Which of 10 lead-doped crystals has a substitution energy of 1.454 eV, within 0.300 eV? The substitution energy is calculated with PBEsol in VASP, one candidate at a time. Values of distance to the site's neighbours for all candidates are available from previous calculations:

```
candidate	crystal structure	defect	mean distance to neighbours (Å)
GaIn3O6	R3	Pb-doped, cell of 40 atoms	2.305
Al2O3	R-3c	Pb-doped, cell of 40 atoms	2.245
Nb6AlGa	Pm-3	Pb-doped, cell of 32 atoms	2.962
In3Ni2	P-3m1	Pb-doped, cell of 30 atoms	2.938
ZrTe	NiAs type	Pb-doped, cell of 36 atoms	3.067
ThSb2	Cmme	Pb-doped, +1.5% biaxial strain in the (110) plane, cell of 24 atoms	3.274
Nb3Bi	Pm-3n	Pb-doped, cell of 32 atoms	2.965
Sc5GaN6	C2/m	Pb-doped, cell of 36 atoms	2.305
AlGa3In4N8	P3m1	Pb-doped, cell of 48 atoms	2.194
Al2In3AsP4	Cm	Pb-doped, cell of 30 atoms	2.707
```

Among lead-doped crystals, those with a larger distance to the site's neighbours have mostly had a lower substitution energy in earlier results, and the search uses this as a guide. For Pb-doped Al2O3, the first candidate, the substitution energy comes out as 8.492 eV. Too high. Moving to a larger distance to the site's neighbours, the next candidate is Pb-doped ThSb2 (3.274 Å), with a result of 1.327 eV. The search ends here, since this crystal meets the target within the tolerance.